Selection among crystals that contain zirconium by effective hole mass

Calculations with SCAN in VASP, performed for one candidate at a time, were used to find which of 12 crystals that contain zirconium has an effective hole mass of 0.523 mₑ, within 0.040 mₑ. Each structure had been relaxed with PBEsol before the present calculations.

As a starting point, the following table gives the minimum direct gap of each candidate from earlier calculations.

```
candidate           minimum direct gap (eV)
ZrHf2Pb3O9 (Amm2)                     3.197
ZrHf3S8 (Amm2)                        1.061
MgZrAl2O6 (P4/mmm)                    3.099
ZrTiPb2O6 (I4mm)                      3.034
ZrTiSn2O6 (P4/mmm)                    1.514
Ba2SrZr3O9 (Pmm2)                     4.050
ZrSn2Pb3O9 (Amm2)                     3.278
Sr3ZrSn2O9 (Cmmm)                     3.697
Zr5SiN8 (F-43m)                       1.282
ZrO2 (fluorite)                       4.323
ZrSiO4 (I4_1/a)                       4.880
ZrSiC2 (R3m)                          1.291
```

Guided by earlier results for crystals that contain zirconium, candidates were chosen on the basis that a larger minimum direct gap mostly goes with a larger effective hole mass among them. We began with Ba2SrZr3O9, whose effective hole mass comes out as 1.427 mₑ. With the value above the target, we turned to ZrTiSn2O6, whose minimum direct gap is smaller at 1.514 eV, giving 0.372 mₑ. Next, ZrTiPb2O6 was chosen for its larger minimum direct gap of 3.034 eV, since the previous value was too low. It yields 0.520 mₑ. This crystal is therefore the one sought, and the search ended after three runs.